Searching among films that contain gallium for a crystal with a chosen ionisation energy

Target for this search: an ionisation energy of 5.6 eV, within 0.1 eV, among 11 films that contain gallium. Candidates are calculated in turn with LDA in CP2K. As input, the calculations used structures previously relaxed with PBEsol. Listed here is band gap for the candidates, as found in earlier calculations.

| candidate | crystal structure | film | band gap (eV) |
|---|---|---|---|
| Ga2AsN(11-20) | R3m | 3.6 Å | 2.03 |
| AlGa2SbAs2(100) | Pmn2_1 | 4.1 Å | 1.43 |
| GaP(110) | zinc blende | 15.4 Å | 0.98 |
| Ga2In2SbAs3(11-20) | R3m | 10.6 Å | 0.59 |
| Al2Ga3Sb4As(010) | Cm | 8.6 Å | 0.70 |
| Sc3Ga2N5(110) | I4/mmm | 8.8 Å | 0.68 |
| Ga4InAs5(11-20) | R3m | 8.1 Å | 0.96 |
| AlGaPN(11-20) | P3m1 | 7.0 Å | 1.21 |
| GaBSbN(11-20) | R3m | 3.5 Å | 1.45 |
| Ga5InAs6(010) | Cm | 18.2 Å | 0.57 |
| AlGa2N3(11-20) | P3m1 | 7.9 Å | 1.71 |

The choice of candidates draws on earlier results for films that contain gallium, in which those with a larger band gap mostly show a higher ionisation energy. Starting with AlGa2SbAs2(100), the calculation gives 5.3 eV. Since the result is too low, Ga2AsN(11-20) is chosen next for its larger band gap of 2.03 eV, and it gives 5.6 eV. With this result the crystal that was looked for has been found.